Using PBE in FLEUR MaX-R8.1, I searched for the biaxial strain in its plane at which the minimum direct gap of W2Se3S (single layer) equals 1.700 eV, within a tolerance of 0.010 eV. The calculations used crystal structures that had previously been relaxed with PBEsol. Please keep in mind that the runs are restricted to 0, +0.5, +1 and +2 %.

The starting point was +1 %, where the result was 1.614 eV. Since the value was too low and the direction was not yet known, I made a second run at 0 %, obtaining 1.703 eV. As this is within the tolerance, no further runs were needed. The search took two runs in total. An interpolation between the runs puts the setting for exactly 1.700 eV at about +0.034 %.